The task is to pick, from 8 films with (100) faces that contain arsenic, the one whose work function is 4.429 eV within 0.040 eV. We work through the candidates one by one, using r2SCAN in the unnamed code. Before we start, it helps to look at the mean nearest-neighbour distance of each candidate, which is known from earlier calculations.

| candidate | crystal structure | film | mean nearest-neighbour distance (Å) |
|---|---|---|---|
| Nb3Si3As2N(100) | – | 10 Å, N at the surface | 2.4019 |
| NiRhAs(100) | P4/nmm | 12.4 Å | 2.3501 |
| AlInBAs3(100) | Imm2 | 9.6 Å | 2.3073 |
| La5As4P(100) | Immm | 6.5 Å | 3.0112 |
| AuSnAs(100) | C2 | 10.0 Å | 2.5467 |
| SrRu2As2(100) | I4/mmm | 6.2 Å | 2.5703 |
| NbSiAs(100) | P4/nmm | 8.7 Å | 2.5738 |
| ScPd7As2(100) | I4/mmm | 4.0 Å | 2.4999 |

Among films with (100) faces that contain arsenic, earlier results show that the work function is mostly smaller when the mean nearest-neighbour distance is larger. This guides our choice of candidate.

First up is SrRu2As2(100), for which we obtain 3.959 eV.

Since the value falls short, we look for a smaller mean nearest-neighbour distance. NiRhAs(100) has 2.3501 Å, and its result is 4.878 eV.

If the mean nearest-neighbour distance and the result were linked by a straight line, the target would sit at about 2.4577 Å. We choose ScPd7As2(100), whose mean nearest-neighbour distance of 2.4999 Å is closest, and get 4.440 eV.

This is within the tolerance of the target, so this crystal is the one we were looking for.